## Finding the biaxial strain in the (0001) plane that gives Si7Ge4SnC4 (P3m1) a chosen mean nearest-neighbour distance

At what biaxial strain in the (0001) plane does Si7Ge4SnC4 (P3m1) reach a mean nearest-neighbour distance of 2.1040 Å, to within 0.0005 Å? Calculations with GFN1-xTB in tblite answer this. The runs are restricted to -1.6, -0.8, 0, +0.8 and +1.6 %. No other settings can be used.

We start at +1.6 %, which gives 2.1072 Å. The value so far is too high. Since stretching a crystal usually moves its atoms apart, the next run moves to 0 %, which gives 2.1015 Å. A linear estimate from the last two runs gives about +0.70 %. The nearest setting we can use is +0.8 %, and it yields 2.1042 Å. That is within the tolerance, and the search is complete.